For MoS2 (P6_3/mmc), the biaxial strain in the (0001) plane is sought at which the minimum direct gap amounts to 2.059 eV, with a tolerance of 0.030 eV. Calculations with PBE in FLEUR MaX-R8.1 serve to find it. The structures used here had previously been relaxed with PBE+D3(BJ). The settings open to calculation are restricted to -3, -1.5, 0, +1.5 and +3 %.

A value of 1.703 eV results from the first run, at 0 %. The result lies below the target, and one run does not indicate the direction of change. A second run is therefore made at +1.5 %, giving 1.542 eV. A linear estimate from the last two runs places the target at about -3.3 %. The run is therefore made at -3 %, the nearest available setting, and yields 2.038 eV. This is within the tolerance, and the search ends.